## Screening crystals of three elements by mean nearest-neighbour distance

We search 15 crystals of three elements for a mean nearest-neighbour distance of 1.7303 Å, allowing 0.0500 Å. One candidate at a time is calculated with r2SCAN in VASP.

The table below lists the mean atomic mass of every candidate, known beforehand.

| candidate | structure | mean atomic mass (u) |
|---|---|---|
| HfTaN | P4/nmm | 124.5 |
| Zr5Hf3N8 | P-6m2 | 69.0 |
| Pd3PtSi4 | R3 | 78.3 |
| Ta6InSn | Pm-3 | 164.9 |
| InAuSn | P3m1 | 143.5 |
| K2PtF6 | P-3m1 | 43.0 |
| Mg2FeCl6 | Fm-3m | 35.2 |
| Ba3GeSe4 | Pm-3m | 100.1 |
| RhAsTe | P2_13 | 101.8 |
| MgBe3O4 | I-42m | 14.4 |
| VWGe4 | Pmc2_1 | 87.6 |
| Cr5W2N7 | P-6m2 | 51.8 |
| HfGeO4 | P6_3mc | 52.5 |
| Ti2VN3 | I4/mmm | 31.4 |
| Mg10GaTl | C2 | 43.1 |

Among crystals of three elements, a higher mean atomic mass mostly goes with a larger mean nearest-neighbour distance, as earlier results show. The search uses this to pick candidates.

The calculation for Ta6InSn, the first candidate, gives 2.7264 Å.

The result is too high. With a lower mean atomic mass of 69.0 u, Zr5Hf3N8 is next and gives 2.2742 Å.

This is too high, so the next candidate has a lower mean atomic mass: MgBe3O4, at 14.4 u. It gives 1.6963 Å.

This is the crystal sought. It was found after three runs.